Matching a required mean nearest-neighbour distance across crystals of space group R3m

We sought to identify which of 14 crystals of space group R3m has a mean nearest-neighbour distance of 3.1513 Å, to within 0.0300 Å, by calculating the mean nearest-neighbour distance of one candidate at a time with MACE-MPA-0 in MACE.

The candidates and their known mean atomic masses are listed in the table below.

```
candidate   mean atomic mass (u)
ScNbCo2Sb2                 83.21
HfTi4CN4                   43.80
Mg2Ag2CO                   48.73
Al3In2Sb5                  91.94
BaSrHf6O12                 74.39
Al2Cd3O6                   44.29
Mg2ZnBeTe4                 79.18
SrHfCO                     73.53
Cu4SnP10                   45.51
Cs4CdAsP                  107.14
AlGaIn2Sb4                101.67
SiGe3Sn6                   95.82
HfSi6Ge3C4                 43.78
FeNi2Pd                    69.91
```

The selection relied on a trend seen in earlier results for crystals of space group R3m, in which a higher mean atomic mass usually accompanies a larger mean nearest-neighbour distance.

AlGaIn2Sb4 was calculated first, with a mean nearest-neighbour distance of 2.7439 Å.

Since the value was too low, Cs4CdAsP was calculated next, its mean atomic mass of 107.14 u being higher. The result was 3.1323 Å.

This crystal thus satisfies the target of 3.1513 Å and concludes the search.